The aim is to find, among 10 films that contain germanium, one with a work function of 4.296 eV, within a tolerance of 0.010 eV. The calculations use PBE in GPAW and are done one candidate at a time. For each candidate, the mean nearest-neighbour distance from earlier calculations is as follows.

| candidate | crystal structure | film | mean nearest-neighbour distance (Å) |
|---|---|---|---|
| CuAuGe2(10-10) | P-3m1 | 3.4 Å | 2.466 |
| Si2Ge2SnC(010) | Imm2 | 3.9 Å | 2.304 |
| Ta2NbGe6(001) | C222 | 20.4 Å | 2.641 |
| ZnGa4PtGe4(010) | – | 12 Å, Ge at the surface | 2.619 |
| GeSn(10-10) | NiAs type | 7.1 Å | 2.877 |
| CoAuGe2(100) | Pmn2_1 | 7.3 Å | 2.388 |
| Zr3SiGe2(10-10) | – | 10 Å, Si at the surface | 2.714 |
| GeSnCl(10-10) | – | 8 Å, H-capped, Cl at the surface | 2.376 |
| Ti3Pt3SiGe2(100) | I-4m2 | 6.3 Å | 2.515 |
| RhGe(001) | Pnma | 6.5 Å | 2.461 |

We rely on a trend seen in earlier results for films that contain germanium. Those with a larger mean nearest-neighbour distance mostly have a smaller work function. Starting with CuAuGe2(10-10), we obtain 4.518 eV. The result lies above the target, so the search moves to a larger mean nearest-neighbour distance. Ti3Pt3SiGe2(100), at 2.515 Å, gives 4.297 eV. This crystal meets the target of 4.296 eV, and the search stops after two runs.